# Locating a target density among crystals that contain oxygen

The question is which of 11 crystals that contain oxygen has a density of 5.00 g/cm³, within 0.10 g/cm³. The density is calculated for one candidate at a time with PBE in GPAW.

Known in advance, the mean atomic mass of the candidates is shown below.

```
candidate	structure	mean atomic mass (u)
TiSi3O8	C2	21.7
NaZr2BiO6	C2/m	51.0
SrTiO3	cubic perovskite	36.7
CrAgMoBiO8	I-4	49.4
BaZrO2	R3m	65.1
BaCaZr2O6	Imm2	45.6
Ba2PbO4	I4/mmm	78.0
YTaO4	C2/c	55.6
LiNbO3	P4mm	29.6
Mg2TiSnO6	P4mm	31.1
Ba2SrTi3O9	P-3m1	43.3
```

Guiding the choice is a trend seen in earlier results for crystals that contain oxygen, where a higher mean atomic mass mostly goes with a higher density. The first candidate is YTaO4, with a density of 7.40 g/cm³. This is too high, so a crystal with a lower mean atomic mass is next: LiNbO3, with 29.6 u. It gives 3.81 g/cm³. A straight line through the last two results puts the target at a mean atomic mass of about 38.2 u. Of those left, SrTiO3 comes nearest (36.7 u), and it gives 4.97 g/cm³. Its value matches the target of 5.00 g/cm³ within the tolerance, so the search ends here.